Target: a Young's modulus of 299.97 GPa, tolerance 10.00 GPa, among 12 crystals that contain tantalum. The calculations use PET-MAD-S 1.6 in UPET and treat one candidate at a time.

Earlier calculations give the formation energy of each candidate:

```
candidate    structure  formation energy (eV/atom)
TaNbW2            Pmmm                     -0.0547
Ta2VCN2           Amm2                     -0.9798
Ta3MoC2           P3m1                     -0.5705
Ta2AsP           P-6m2                     -0.8239
TaW3CN3           P3m1                     -0.4117
TaNbAsN             Cm                     -0.8078
LiTa2SbN4        I-4m2                     -0.5049
Ti3TaZn2Si2       Cmcm                     -0.4069
Ti2Ta3C5        I4/mmm                     -0.8928
TaW3              Cmmm                     -0.0362
ZrTaGe2           Pmmm                     -0.2958
TaW2N3           P-6m2                     -0.5394
```

For crystals that contain tantalum, earlier results link a higher formation energy to a lower Young's modulus in most cases. The search uses this to pick candidates.

The first calculation treats ZrTaGe2 and yields 152.69 GPa.

The value is too low. Next comes TaNbAsN, with a lower formation energy of -0.8078 eV/atom, and it gives 351.30 GPa.

From a straight line through the last two points, the target falls at a formation energy of about -0.6755 eV/atom. We take Ta3MoC2 (-0.5705 eV/atom), the nearest one left, and get 286.25 GPa.

After three runs, no candidate remains in the expected range. Judging by the results and the rule behind the search, the wanted crystal should have a formation energy between -0.8078 eV/atom and -0.5705 eV/atom. No untried crystal lies there. The closest result comes from Ta3MoC2, with 286.25 GPa.